Goal: a volume per atom of 19.84 Å³ (within 0.40 Å³) for ZnO (wurtzite), reached by changing the share of O replaced by S. Calculations were done with PET-MAD-S 1.6 in UPET 0.3.1. Runs were only possible at 0, 12.5, 50, 75 and 100 %.

The first run, at 0 %, gave 11.80 Å³. After the first run at the end of the range gave too low a value, the only settings left were on one side of it. We ran 12.5 % next. The result was 12.60 Å³. The change was in the right direction and not large enough, so the next run went further, to 75 %, giving 17.34 Å³. The step had been in the right direction but too small. A run further on, at 100 %, gave 19.61 Å³. It lay within the tolerance, and the search stopped there.

The runs described above are collected in the following table, in the order they were made.

```
share replaced (%)  volume per atom (Å³)
0                                  11.80
12.5                               12.60
75                                 17.34
100                                19.61
```